### Search over share of P replaced by Sb for a target maximum zone-centre vibration frequency of GaIn3P4 (P-43m)

Calculations with PET-MAD-S 1.6 in UPET were used to find the share of P replaced by Sb giving GaIn3P4 (P-43m) a maximum zone-centre vibration frequency of 329.4 cm⁻¹, within 7.0 cm⁻¹. The set of settings was fixed in advance at 0, 25, 50, 75 and 100 %, so runs could be made at these values only.

A first run at 50 % gave 290.6 cm⁻¹. The result fell short of the target, but a single run gave no direction. A second run at 0 % gave 327.3 cm⁻¹. This was within the tolerance, and the search ended after two runs.